Our task is to find, among 13 crystals of space group P-3m1, a crystal whose Young's modulus equals 40 GPa within 10 GPa. Calculations with PBEsol in VASP 6.6.1 are carried out for one candidate at a time. Earlier calculations provide the mean nearest-neighbour distance for every candidate. These values are collected below.

| candidate | mean nearest-neighbour distance (Å) |
|---|---|
| SrCa2Sb2 | 3.1633 |
| Co2Cu | 2.4347 |
| Cd3Se2S | 2.7698 |
| ScAlCu2O4 | 1.8782 |
| NiCuSb2 | 2.5640 |
| Al2InF9 | 1.8290 |
| CaMg2N2 | 2.2091 |
| TiAl | 2.7722 |
| Y3MgTl2 | 3.1523 |
| Al3RhRu2 | 2.5715 |
| Li2CuBr3 | 2.6670 |
| AlGa2N3 | 2.0721 |
| ScAl2GaO6 | 1.9030 |

Since earlier results for crystals of space group P-3m1 show that a larger mean nearest-neighbour distance mostly accompanies a lower Young's modulus, we let the mean nearest-neighbour distance guide the choice.

The first candidate is NiCuSb2. Its Young's modulus comes out as 117 GPa.

Too high a value calls for a larger mean nearest-neighbour distance. The next candidate is Cd3Se2S, at 2.7698 Å, and it yields 84 GPa.

The last two results suggest, on a straight line, a mean nearest-neighbour distance of about 3.0442 Å. We therefore calculate Y3MgTl2, whose mean nearest-neighbour distance of 3.1523 Å is the closest remaining, and obtain 76 GPa.

The value lies above the target, which points to a crystal with a larger mean nearest-neighbour distance. For SrCa2Sb2, with 3.1633 Å, the result is 43 GPa.

This crystal is therefore the one sought, and the search ends here.